I want the mean nearest-neighbour distance of CaHf2O5 (Cmcm) to come to 2.031 Å, within 0.001 Å, and I search for the biaxial strain in the (001) plane that achieves this with r2SCAN calculations in VASP. Runs are available at -1.5, -0.75, 0, +0.75 and +1.5 % and at no other setting.

At 0 %, the first result is 2.046 Å. The current result is too high. I use the fact that stretching a crystal usually moves its atoms apart to choose the side, and run -0.75 %. The result is 2.038 Å. I fit a straight line to the last two runs and read off about -1.41 %. The run at -1.5 %, the nearest available setting, gives 2.031 Å. That is close enough to 2.031 Å, and the search ends.